Question: which of the 8 caesium-doped crystals reaches a maximum gap near the Fermi level of 3.055 eV, within 0.040 eV? It is answered by calculating one candidate at a time with PBEsol in the unnamed code. For each candidate, earlier calculations provide the distance to the site's neighbours:

| candidate | crystal structure | defect | mean distance to neighbours (Å) |
|---|---|---|---|
| K3TaO8 | I-42m | Cs-doped, cell of 24 atoms | 2.868 |
| K2Ge2Pb2O7 | P-3 | Cs-doped, cell of 39 atoms | 3.038 |
| BaTiO3 | Amm2 | Cs-doped, cell of 40 atoms | 2.913 |
| Ba4Zr3O10 | I4/mmm | Cs-doped, cell of 34 atoms | 2.966 |
| KNaMg2F6 | P4/mmm | Cs-doped, cell of 40 atoms | 2.913 |
| Ba2MgAs2 | Cmc2_1 | Cs-doped, cell of 30 atoms | 3.474 |
| BaY2O4 | spinel | Cs-doped, cell of 56 atoms | 2.639 |
| Ba5Ta4O15 | P-3m1 | Cs-doped, cell of 24 atoms | 2.901 |

For caesium-doped crystals, earlier results suggest that a larger distance to the site's neighbours mostly comes with a smaller maximum gap near the Fermi level. The candidates are picked with this in mind. First comes Cs-doped BaTiO3. Its maximum gap near the Fermi level is 2.311 eV. That is too low, so a crystal with a smaller distance to the site's neighbours comes next: Cs-doped K3TaO8, with a distance to the site's neighbours of 2.868 Å. It gives 3.278 eV. The result lies above the target, so Cs-doped Ba5Ta4O15, whose distance to the site's neighbours is larger at 2.901 Å, is tried. It gives 3.033 eV. Since this result meets the target within the tolerance, this crystal is the answer.